At which biaxial strain in the (001) plane does the mean nearest-neighbour distance of CoNiSiSn (P4mm) reach 2.3528 Å, within 0.0005 Å? We answer this with AM05 calculations in VASP 6.6.1. Calculations can be done at -1.5, -1, -0.5 and 0 % only, which sets the resolution of the answer.

The search begins at 0 %, which gives 2.3576 Å. The current result is too high, and stretching a crystal usually moves its atoms apart. The search accordingly continues with −1 % and obtains 2.3515 Å.

The results at −1 % and 0 % bracket the target. A run at −0.5 %, between the two, yields 2.3542 Å. Between the neighbouring settings −1 % and −0.5 %, the result passes 2.3528 Å, but neither setting lands within the tolerance. The best available is −1 %, which gives 2.3515 Å. Interpolating linearly between the two results gives an estimate of about −0.76 %.